**Finding the strain along [11-20] under uniaxial stress at which ZrHfN2 (P-3m1) reaches a set transverse strain**

The transverse strain of ZrHfN2 (P-3m1) should reach −0.32 % within 0.03 %. The strain along [11-20] under uniaxial stress is varied to find the point. Method: r2SCAN, program: VASP. The choice is limited to -1.5, -0.75, +0.75 and +1.5 %. Runs at other settings are not possible.

The search starts at −1.5 %, which gives 0.31 %.

The result is too high. From physics, a crystal that is stretched in one direction usually shrinks across it. That points to −0.75 % as the next setting. −0.75 % gives 0.15 %.

A straight line through the last two runs reaches the target at about +1.45 %. The nearest available setting is +1.5 %. It gives −0.30 %.

This is close enough. The search is complete after three runs.